**On the biaxial strain in the (0001) plane required for a given volume per atom of C (R-3m)**

Calculations with r2SCAN+rVV10, performed in VASP, are used to determine the biaxial strain in the (0001) plane at which C (R-3m) attains a volume per atom of 8.40 Å³, to within 0.03 Å³. The set of settings at which calculations were possible is limited to -3, -2, -1 and 0 %.

The first calculation, at 0 %, gives 8.99 Å³. The search has so far produced a value that is too high. As stretching a crystal usually gives it more volume, the next run is made at -2 %, which returns 8.58 Å³. A straight line through the preceding two runs meets the target at approximately -2.9 %. Since -3 % is the nearest setting available, the calculation is made there, giving 8.38 Å³. The search is thus complete after three runs: -3 % gives 8.38 Å³, which is within the tolerance.